The aim is to find the share of Cu replaced by Au at which the volume per atom of CuSn (NiAs type) reaches 20.278 Å³, within 0.200 Å³. This is determined by calculations with PBE in VASP. Runs can be performed at 0, 25, 50, 75 and 100 %, and at no other setting.

At 50 %, the first run yields 21.493 Å³. Being too high, and with the direction not yet known from one run, the result calls for a second run at 100 %. This gives 23.806 Å³. Linear estimation from the last two runs places the target near 24 %. The closest available setting, 25 %, gives 20.407 Å³. This lies within the tolerance of the target value, and the search ends here.

For reference, the runs are tabulated below in the order in which they were made.

| share replaced (%) | volume per atom (Å³) |
|---|---|
| 50 | 21.493 |
| 100 | 23.806 |
| 25 | 20.407 |